For Ge (diamond), find the strain along [001] under uniaxial stress that gives a density of 5.074 g/cm³, to within 0.005 g/cm³. You compute each setting with PBE in VASP. For this task, you pick your runs from -2, -1, 0, +1 and +2 % and from nothing else.

A first calculation at 0 % gives 5.055 g/cm³.

So far the result is too low. We know that stretching a crystal usually lowers its density. This tells us which side to search, and the next run uses -1 %, which gives 5.077 g/cm³.

This lies within the tolerance, so the search stops.